# A search of crystals that contain selenium for a prescribed density

This section searches 11 crystals that contain selenium for a density of 7.08 g/cm³ within 0.10 g/cm³, calculating one candidate at a time with LDA in CP2K 2026.2. The mean atomic mass of each candidate is already known and is listed in the following table.

```
candidate   structure  mean atomic mass (u)
MgCdSeS          P3m1                    62
Ge2Se3S          P3m1                    69
Bi5SbSe6         P3m1                   137
AsPTe2Se          R3m                    88
Cr2SeS           P4mm                    54
AlInTeSe           Pm                    87
BiSbSe3           R3m                   114
ZnCd2Te2Se       Imm2                   104
Hg4SeS3         P-43m                   122
ZnInCuSe3          Cm                    80
Co2SeS           P4mm                    57
```

In earlier results for crystals that contain selenium, the mean atomic mass and the density mostly rise together, a higher mean atomic mass corresponding to a higher density. This trend directs the search. The first candidate is Hg4SeS3, whose density comes out as 7.93 g/cm³. The result exceeds the target. The next candidate is therefore ZnCd2Te2Se, whose mean atomic mass is lower at 104 u. Its result is 5.89 g/cm³. The last two results, connected by a straight line, point to a mean atomic mass of about 114 u. The next candidate is therefore BiSbSe3, whose mean atomic mass of 114 u is closest. Its result is 7.14 g/cm³. Since this crystal matches the target of 7.08 g/cm³, the search concludes with it.